## The change in volume per atom of aluminium-doped crystals that contain nitrogen and a search for a target value

The task is to find, among 11 aluminium-doped crystals that contain nitrogen, a crystal whose change in volume per atom is 1.48 % to within 0.10 %. I run PBEsol calculations in VASP 6.6.1 for one candidate after another.

I start from the distance to the site's neighbours of each candidate, known from earlier calculations:

```
candidate   crystal structure                      defect  mean distance to neighbours (Å)
Si3Ge2SnN8                 Pm  Al-doped, cell of 28 atoms                           1.8657
MgSiN2                   P3m1  Al-doped, cell of 36 atoms                           1.7858
Ga2B3N5                    Cm  Al-doped, cell of 30 atoms                           1.8478
Si3Ge3N8                 P31c  Al-doped, cell of 28 atoms                           1.8497
Si2GeN4                    Cc  Al-doped, cell of 28 atoms                           1.8792
YSc2N3                   Immm  Al-doped, cell of 30 atoms                           2.2331
HfGe5N8                   I-4  Al-doped, cell of 28 atoms                           1.9123
Ge3Sn3N8                 R-3m  Al-doped, cell of 28 atoms                           1.9439
Sc2Ga3InN6                 Pm  Al-doped, cell of 24 atoms                           2.1052
BN                   wurtzite  Al-doped, cell of 48 atoms                           1.7714
ScZr2InN4                 R3m  Al-doped, cell of 32 atoms                           2.1710
```

For aluminium-doped crystals that contain nitrogen, earlier results suggest that the change in volume per atom is mostly smaller where the distance to the site's neighbours is larger. I let this guide the search. I start with Al-doped ScZr2InN4, whose change in volume per atom comes out as −2.03 %. The result lies below the target. Next I take Al-doped BN, with a smaller distance to the site's neighbours of 1.7714 Å, and obtain 2.91 %. A linear estimate based on the last two results points to a distance to the site's neighbours of about 1.8871 Å. With 1.8792 Å, Al-doped Si2GeN4 is the closest candidate left. It gives 1.48 %. This candidate is the one I wanted, found after three runs.